Among 14 crystals that contain tungsten, the task is to find one with a formation energy of -0.426 eV/atom, within 0.040 eV/atom. The formation energy is calculated with PET-MAD-S 1.6 in UPET 0.3.1, one candidate at a time.

Below is a table of the candidates and their known mean atomic mass.

| candidate | structure | mean atomic mass (u) |
|---|---|---|
| TaWMoC2 | R3m | 96.95 |
| Ti2VWSi8 | C222 | 46.27 |
| Hf4WSi5 | R-3m | 103.82 |
| Zr4W3N7 | C2/m | 72.46 |
| WMo3N4 | Fmm2 | 65.96 |
| Cs4WSnCl12 | P4/mmm | 69.98 |
| HfWSi | P3m1 | 130.14 |
| W2MoSi5Ge | I4mm | 75.19 |
| TiW2 | Fmmm | 138.52 |
| Zr3Ru2WSi3 | Amm2 | 82.66 |
| WMoN2 | Cm | 76.95 |
| AlW2N | P6_3/mmc | 102.17 |
| RuW | P4/mmm | 142.45 |
| IrW | P4/mmm | 188.03 |

Earlier results for crystals that contain tungsten show that those with a higher mean atomic mass mostly have a higher formation energy. This guides the choice of candidates. The search begins with Cs4WSnCl12. Its formation energy is -1.713 eV/atom. This is too low, so the next candidate has a higher mean atomic mass: IrW, whose mean atomic mass is 188.03 u. It gives -0.249 eV/atom. Since the value is too high, the next choice is RuW, with a lower mean atomic mass of 142.45 u. The result is 0.048 eV/atom. Contrary to the rule of thumb, RuW moved the result further from the target. This shows that the mean atomic mass is not all that matters. We continue. Since the value is too high, the next choice is Hf4WSi5, with a lower mean atomic mass of 103.82 u. The result is -0.375 eV/atom. A linear estimate puts the target at a mean atomic mass of about 99.16 u. Of the remaining crystals, TaWMoC2 comes closest with 96.95 u, and its calculation gives -0.204 eV/atom. Against expectation, TaWMoC2 lies further from the target. The mean atomic mass alone does not decide the outcome, so the search goes on. Since the value is too high, the next choice is WMoN2, with a lower mean atomic mass of 76.95 u. The result is -0.447 eV/atom. The result lies within the tolerance, which makes this the crystal the search set out to find.